You want to know what biaxial strain in the (100) plane brings the density of Y2Sc3N5 (C2/m) to 4.855 g/cm³, give or take 0.010 g/cm³. I find out with r2SCAN in VASP. I can run the calculations at 0, +1, +2 and +3 % and at no other settings.

I start at 0 % and get 4.969 g/cm³. The value so far is too high. Since stretching a crystal usually lowers its density, I move to +2 %, which gives 4.819 g/cm³. Since the runs at 0 % and +2 % bracket the target, I run +1 % in between and get 4.893 g/cm³. Although 4.855 g/cm³ falls between the results for the neighbouring settings +1 % and +2 %, neither of them comes within the tolerance, so the search ends without a match. Of the two, +2 % comes closest with 4.819 g/cm³, and interpolating linearly between them puts the target near +1.5 %.